The aim is to find, among 10 crystals that contain mercury, a crystal whose effective electron mass is 0.044 mₑ to within 0.010 mₑ. Candidates were calculated one after another using PBE in GPAW. The crystal structures used here had previously been relaxed with PBEsol. Earlier calculations provide the minimum direct gap for every candidate, as given in the following table.

\begin{tabular}{lr}
\hline
candidate & minimum direct gap (eV) \\
\hline
Zn3HgSe4 (Pm) & 0.6 \\
BeHgS2 (R3m) & 1.0 \\
Mg3HgO4 (Cm) & 0.7 \\
MgHgS2 (P-4m2) & 1.1 \\
Zn2HgTe2Se (Imm2) & 0.3 \\
KYHg2Cl8 (Cm) & 2.3 \\
MgHgSnSe2S2 (C2) & 1.3 \\
HgPb3SeS3 (Pm) & 1.2 \\
Ga2HgSe4 (I-4) & 1.1 \\
Zn2CdHgS4 (P3m1) & 0.8 \\
\hline
\end{tabular}

Within crystals that contain mercury, the minimum direct gap and the effective electron mass have mostly risen together in earlier results, those with a larger minimum direct gap having a larger effective electron mass. The next candidate is chosen accordingly.

A first calculation on BeHgS2 yields 0.155 mₑ. To lower the result, a candidate with a smaller minimum direct gap is needed. Zn2CdHgS4, at 0.8 eV, gives 0.118 mₑ. Linear estimate from the last two points: target at a minimum direct gap of about 0.4 eV. Closest remaining candidate: Zn2HgTe2Se, at 0.3 eV. Result: 0.041 mₑ. This crystal meets the target within the tolerance and is the one sought.